Determination of the biaxial strain in the (001) plane yielding a specified in-plane stress for AlP (zinc blende)

Calculations with PBE+D3(BJ) in CP2K 2026.2 were used to find the biaxial strain in the (001) plane at which AlP (zinc blende) attains an in-plane stress of -1.2 GPa, within 0.2 GPa. Only the values -1.6, -0.8, +0.8 and +1.6 % can be sampled in the calculations.

Initially, a value of -2.2 GPa was obtained at -1.6 %. Because more stretching needs more tensile stress, a value that is too low indicates on which side the next setting should lie. Accordingly, +0.8 % was tried, with a result of 1.0 GPa. A linear estimate from the last two runs places the target near -0.85 %. The run was made at -0.8 %, the closest setting available, and gave -1.1 GPa. The value agrees with the target of -1.2 GPa within the tolerance, and the search was therefore stopped after three runs.

In the following table, each run is listed in the order of its execution.

```
strain (%)  in-plane stress (GPa)
-1.6                         -2.2
0.8                           1.0
-0.8                         -1.1
```